Using SevenNet 0.13.0 with SevenNet-0, we calculate the transverse speed of sound of 14 crystals that contain antimony one at a time, until one reaches 1.27 km/s within 0.08 km/s. Below, the candidates are listed with their mean atomic mass, which we know beforehand.

| candidate | structure | mean atomic mass (u) |
|---|---|---|
| CuSbTe2 | P-4m2 | 110.1 |
| PdSb3 | Im-3 | 117.9 |
| TiNiSb | half-Heusler | 76.1 |
| Al4SbAs2P | P3m1 | 51.3 |
| Al4BSb3As2 | Cm | 63.4 |
| AlIn2Sb2As | P3m1 | 95.8 |
| Sn4Bi3SbO14 | R-3m | 65.8 |
| Al6SbAsP4 | Cm | 40.2 |
| Al4SbPN2 | P3m1 | 36.1 |
| Al8SbP7 | Cm | 34.7 |
| Ga3InSb2As2 | Cmm2 | 89.7 |
| Ga2InSb3 | Cm | 103.3 |
| In3SbAs2 | P3m1 | 102.7 |
| Ti2FeCoSb2 | R3m | 75.7 |

Earlier results for crystals that contain antimony show that those with a higher mean atomic mass mostly have a lower transverse speed of sound. We use this to guide the choice of candidates.

The first candidate is Al4SbAs2P, and its transverse speed of sound comes out as 2.73 km/s. This is too high, so we turn to a crystal with a higher mean atomic mass: Ga2InSb3, whose mean atomic mass is 103.3 u. It gives 1.59 km/s. A linear estimate gives a mean atomic mass of about 117.9 u. Among the remaining candidates, PdSb3 comes closest at 117.9 u. It gives 1.30 km/s. With this, the target of 1.27 km/s is met, and the search among the crystals ends.